**Search over shear strain between [11-20] and [0001] for a target lattice thermal conductivity at 300 K of BN (wurtzite)**

This search looks for the shear strain between [11-20] and [0001] that gives BN (wurtzite) a lattice thermal conductivity at 300 K of 664.97 W/(m K) ± 0.60 W/(m K). The runs are made with PET-OMAD-S in UPET. The available settings are limited to 0, +0.75, +1.5 and +2.25 %.

The search begins at +2.25 %, which gives 659.85 W/(m K). At the extreme setting of the first run, the value is too low. This leaves settings on one side only. The search moves to +0.75 %. It gives 665.04 W/(m K). This is within the tolerance. The search ends.